The task is to find the strain along [001] under uniaxial stress that brings the minimum direct gap of SiPb2Se4 (P2_1/c) to 2.059 eV, within 0.006 eV. Calculations with r2SCAN in GPAW answer it. At present the workflow accepts just the settings 0, +1, +2 and +3 %.

The first result is 2.110 eV, at 0 %. At the outermost setting the first run gives a value that is too high. The remaining candidates all lie on one side, and the next run, with +2 %, gives 2.047 eV.

We now know the target lies between 0 % and +2 %. A run at +1 %, in between, gives 2.075 eV. No setting meets the tolerance. The neighbouring settings +1 % and +2 % bracket 2.059 eV, and +2 % comes closest with 2.047 eV. Interpolating linearly between them puts the target at about +1.6 %.